## Target volume per atom in crystals that contain aluminium: candidate search

Among 13 crystals that contain aluminium, one with a volume per atom of 16.0 Å³ ± 0.6 Å³ is sought. Each candidate is calculated in turn, using PBE in the unnamed code.

Candidates and their known mean atomic mass:

```
candidate,structure,mean atomic mass (u)
KAlAs3,P6_3/mmc,58.2
SrAl2O2,P-3m1,34.7
AlGa2Sb3,R-3m,88.6
ZrAl2N3,I4/mmm,31.2
V3AlN4,P4/mmm,29.5
Zr2AlN3,P-3m1,41.9
KAlPb3,cubic perovskite,137.5
Al4NiPt3,P4/mmm,94.0
Al2Ga,P6/mmm,41.2
AlO5,P4/mmm,17.8
LuAl3N4,P3m1,39.0
NbAl2,P6/mmm,49.0
Al3BAs4,P-43m,48.9
```

The choice relies on earlier results for crystals that contain aluminium: where the mean atomic mass is higher, the volume per atom is mostly larger.

1. Candidate 1, AlGa2Sb3: volume per atom 26.2 Å³.
2. Too high. Next is NbAl2, with the lower mean atomic mass of 49.0 u, giving 16.4 Å³.

With a target of 16.0 Å³, this crystal meets the criterion, and no further crystals are needed.